Ba4ZrHf3S2O10 (P4mm): vary biaxial strain in the (001) plane until the mean nearest-neighbour distance is 2.3374 Å (tolerance 0.0020 Å). Calculated with PBE using VASP. Runs are available only at -1, 0, +1 and +2 %.

The first calculation, at 0 %, gives 2.3146 Å. Value so far is too low. Since stretching a crystal usually moves its atoms apart, the next setting is +1 %, which gives 2.3284 Å. A line through the last two results gives about +1.7 %. Nearest setting is +2 %, result 2.3386 Å. This is within the tolerance around the target of 2.3374 Å, so the search ends here after three runs.